### Picking a crystal from crystals of space group Fd-3m by its band gap

Using mBJ in VASP 6.6.1, we calculate the band gap of 8 crystals of space group Fd-3m one by one until a value of 3.74 eV, within 0.10 eV, turns up. The geometries were taken from an earlier relaxation with PBEsol. Here are the candidates with their known mean atomic masses:

| candidate | mean atomic mass (u) |
|---|---|
| Hf3N4 | 84 |
| Y2Hf2O7 | 59 |
| Sn3N4 | 59 |
| Si3N4 | 20 |
| SiO2 | 20 |
| ScGaN2 | 36 |
| Y2Ti2O7 | 35 |
| Ca2Ta2O7 | 50 |

We choose candidates with one rule in mind: in earlier results for crystals of space group Fd-3m, those with a higher mean atomic mass mostly had a smaller band gap.

Candidate one: Ca2Ta2O7. Result: 3.15 eV. The result is below the target, which points to a crystal with a lower mean atomic mass. For ScGaN2, with a mean atomic mass of 36 u, the value obtained is 2.36 eV. ScGaN2 does not follow the rule of thumb: its result lies further from the target. Other things besides the mean atomic mass matter, and the search continues. Because the result is too low, SiO2 is calculated next. Its mean atomic mass of 20 u is lower, and it yields 8.88 eV. From the last two results, a linear estimate places the target at a mean atomic mass of about 33 u. Among the candidates left, Y2Ti2O7 with 35 u is nearest. It gives 3.80 eV. That matches the target within the tolerance. This crystal is the one we were looking for.